We now use tblite and GFN1-xTB to find out at what strain along [010] under uniaxial stress the mean nearest-neighbour distance of AlGa4As5 (Cm) comes to 2.4565 Å, allowing a tolerance of 0.0006 Å. Only the following settings are available for the runs: -2, -1, 0, +1 and +2 %.

Starting at +1 %, we obtain 2.4672 Å. So far the value is too high. Since stretching a crystal usually moves its atoms apart, the next setting to try is -1 %, which gives 2.4621 Å.

A straight line through the last two runs reaches the target at about -3.2 %. The nearest setting available is -2 %, which gives 2.4566 Å. At -2 % the result is 2.4566 Å, which meets the target of 2.4565 Å. It took three runs.